Using PBE in the unnamed code, we search for the pressure that gives AlBiO3 (cubic perovskite) a lattice parameter a of 3.73 Å, within a tolerance of 0.01 Å. In this set of calculations, runs are possible at 0, 2.5, 5 and 10 GPa and nowhere in between.

Starting at 0 GPa, we obtain 3.79 Å.
So far the result is too high. We know that pressure usually shortens the lattice parameters. That points us to 2.5 GPa, and this run gives 3.78 Å.
The direction was right, but we are not there yet. At 5 GPa, further on, we get 3.76 Å.
A straight line through the last two runs reaches the target at about 8.7 GPa. The nearest available setting is 10 GPa, and it gives 3.73 Å.
So 10 GPa does it, with 3.73 Å. That took four runs.